Finding the biaxial strain in the (001) plane that gives BaSrTi2O6 (Amm2) a chosen maximum zone-centre phonon frequency without LO shift

At what biaxial strain in the (001) plane does the maximum zone-centre phonon frequency without LO shift of BaSrTi2O6 (Amm2) come to 655 cm⁻¹, within 4 cm⁻¹? Calculations with PBEsol in Quantum ESPRESSO answer this. The available settings are limited to 0, +1, +2 and +3 %.

The first run, at 0 %, gives 716 cm⁻¹.

The first run already used a setting at one end of the range, and its result came out too high. That leaves only the settings on one side, so the next run uses +1 %, which gives 686 cm⁻¹.

A linear estimate from the last two runs points to about +2.0 %. The nearest setting we can use is +2 %, and it gives 657 cm⁻¹.

The result is close enough to the target, so we are done after three runs.